Among 16 crystals that contain niobium we look for a crystal whose formation energy is −1.214 eV/atom to within 0.090 eV/atom. Each candidate is calculated separately with RPA@r2SCAN, using VASP. The structures used here come from an earlier relaxation with r2SCAN. The mean atomic mass of each candidate is known beforehand. The values are:

```
candidate	structure	mean atomic mass (u)
Hf2NbSiC4	P3m1	65.75
NbS	NiAs type	62.48
NbPt	Pmma	143.99
Nb3Pt	Pm-3n	118.45
ZrHfNbN3	P3m1	67.44
NbC	WC type	52.46
NbPt	CsCl type	143.99
NbInPt	half-Heusler	134.27
NbRuO4	Cmmm	43.00
NbWMo2	F-43m	117.16
NbN	NiAs type	53.46
Li2TaNbO6	R3	38.37
Nb4CN3	Cmmm	53.21
TiNbAl2	P4/mmm	48.68
NbGaO4	I-4m2	37.77
NbCo2	cubic Laves	70.26
```

For crystals that contain niobium, earlier results indicate that a higher mean atomic mass mostly goes with a higher formation energy. The search uses this relation.

For NbPt (Pmma), chosen first, the result is −0.689 eV/atom. The last value is too high. Choosing a lower mean atomic mass leads to Nb3Pt, with a mean atomic mass of 118.45 u, which gives −0.436 eV/atom. Against the rule of thumb, Nb3Pt lies further from the target than the previous candidate. Factors other than the mean atomic mass also play a part. The search continues. A candidate with a lower mean atomic mass should bring the value down. The next one is NbCo2, whose mean atomic mass is 70.26 u, and it gives −0.095 eV/atom. The result for NbCo2 departs from the expected trend and takes the value away from the target, so the mean atomic mass cannot be all that matters. The search continues. Since the value exceeds the target, we turn to a crystal with a lower mean atomic mass, NbGaO4 (37.77 u). Its result is −2.419 eV/atom. From a linear estimate, the target corresponds to a mean atomic mass of roughly 54.62 u. We therefore calculate NbN, whose mean atomic mass of 53.46 u is nearest to this, and obtain −1.216 eV/atom. This crystal is the one sought, and the search ends.